Locating a target surface energy among films that contain tin

Here the task is to find, among 12 films that contain tin, a crystal with a surface energy of 0.396 J/m², within 0.040 J/m². The surface energy is calculated in SevenNet with SevenNet-l3i5, candidate by candidate.

Previous calculations provide the mean nearest-neighbour distance for all candidates.

\begin{tabular}{lrrr}
\hline
candidate & crystal structure & film & mean nearest-neighbour distance (Å) \\
\hline
Sr2HfSnO6(100) & I4/m & 11.4 Å & 2.140 \\
Sn7Se5S2(100) & C2/m & 8.4 Å & 2.732 \\
Sn4PbSe5(110) & I4/mmm & 12.0 Å & 2.795 \\
Sr2TiSnO6(100) & P4/mbm & 5.7 Å & 2.033 \\
VSnO4(100) & Cmmm & 13.0 Å & 1.937 \\
CdSnAs2(110) & I-42d & 6.5 Å & 2.639 \\
Mg2Sn(111) & antifluorite & 7.8 Å & 2.884 \\
SnSb(001) & rock salt & 12.2 Å & 2.978 \\
AuSn4(001) & Ccce & 13.3 Å & 2.836 \\
AuSn2Sb2(010) & Aea2 & 13.1 Å & 2.803 \\
BaAg2SnS4(001) & I222 & 8.3 Å & 2.535 \\
CoSn(10-10) & P6/mmm & 6.0 Å & 2.548 \\
\hline
\end{tabular}

Previous results for films that contain tin show mean nearest-neighbour distance and surface energy mostly moving in opposite directions, those with a larger mean nearest-neighbour distance having a lower surface energy. This guides the selection.

First, Sr2HfSnO6(100) is calculated. Its surface energy comes out as 1.114 J/m². To bring the value down, a crystal with a larger mean nearest-neighbour distance is needed. Sn7Se5S2(100), with 2.732 Å, gives 0.220 J/m². A straight line through the last two results puts the target at a mean nearest-neighbour distance of about 2.615 Å. Among the crystals left, CdSnAs2(110) comes nearest, with 2.639 Å, and it gives 0.411 J/m². This crystal is therefore the one sought, and the search ends.